### Which share of S replaced by Se gives AgCSN (Pnnm) the gap between filled and empty levels I wanted

The question is at which share of S replaced by Se the gap between filled and empty levels of AgCSN (Pnnm) reaches 3.379 eV, within 0.010 eV. I answered it with HSE06 calculations in the unnamed plane-wave code. Keep in mind that I can only compute at 0, 6.25, 12.5 and 25 %.

I started at 25 % and got 3.213 eV. A run at one limit of the range gave a value that is too low. The search can only move inward from there. Next comes 12.5 %, with a result of 3.336 eV. The straight line through the last two results hits the target around 8.1 %. The closest setting is 6.25 %, and that gives 3.379 eV. That falls inside the tolerance, and the search took three runs in total.

To sum up, here is each run in the sequence I carried them out:

```
share replaced (%)  gap between filled and empty levels (eV)
25                                                     3.213
12.5                                                   3.336
6.25                                                   3.379
```